This section determines the share of Sn replaced by Pb at which CsSnI3 (P4/mbm) has a density of 4.69 g/cm³, within 0.02 g/cm³, using PBE in CP2K 2026.2. For this search, the permitted settings are 0, 25, 50, 75 and 100 % and no others.

A first run at 25 % results in 4.35 g/cm³.

The result falls short of the target. To find which way to move, a second run is made at 50 %, with 4.47 g/cm³.

From a linear estimate through the last two runs, the target lies at about 96 %. The closest setting, 100 %, gives 4.70 g/cm³.

The target of 4.69 g/cm³ is met within the tolerance, and no further runs are needed.